We wanted to find the pressure at which the Young's modulus of SrSe (rock salt) came to 86 GPa, within 1 GPa, and answered this with PBEsol calculations in Quantum ESPRESSO 7.5. Only 0, 2, 4 and 8 GPa were open to calculation, so the answer had to be chosen from among these values.

The search started with a run at 0 GPa, which gave 73 GPa. With the first run at the end of the available range and its result too low, every remaining candidate lay on one side. We took 2 GPa next and obtained 80 GPa. The linear estimate from the last two runs was about 3.7 GPa. The closest setting available was 4 GPa, and it gave 86 GPa. The result was close enough to 86 GPa, within the tolerance, and the search stopped here.

The table below lists every run described above, in the order in which it was carried out.

```
pressure (GPa)  Young's modulus (GPa)
0                                  73
2                                  80
4                                  86
```